**Search over strain along [111] under uniaxial stress for a target minimum direct gap of MgSe (rock salt)**

It is to be determined at which strain along [111] under uniaxial stress the minimum direct gap of MgSe (rock salt) is 2.555 eV, with a tolerance of 0.010 eV. LDA calculations in SIESTA are used for this. Runs are possible at -3, -2, -1 and 0 % and at no other settings.

A first run was made at 0 %, giving 2.578 eV. Since the first run, at an extreme setting, gave a value that was too high, the settings on one side only are left. The next run is made with -2 %, giving 2.468 eV. As the target is enclosed by the runs at -2 % and 0 %, the setting -1 % between them was chosen. It gave 2.526 eV. The search is concluded without a suitable setting being found. The target, 2.555 eV, falls between the results for -1 % and 0 %, but both lie outside the tolerance. The best result is 2.578 eV, obtained with 0 %, and the target would be reached at about -0.4 % by linear interpolation.